Volume per atom of TaS2 (P6_3/mmc) as a function of pressure

The aim was to find the pressure at which the volume per atom of TaS2 (P6_3/mmc) reached 18.416 Å³, within 0.080 Å³. This was answered with PBE+D3(BJ) calculations in the unnamed code. The set of settings was fixed in advance at 0, 1.5, 3 and 6 GPa, so runs could be made at these values only.

At 0 GPa, the first run gave 18.939 Å³. The result up to this point was too high, and pressure lowers the volume per atom. The search therefore went on with 3 GPa, which gave 17.970 Å³.

The last two runs, joined by a straight line, met the target near 1.6 GPa. The next run used 1.5 GPa, as near as was available, and gave 18.407 Å³. That met the target of 18.416 Å³ within the tolerance, so the search stopped.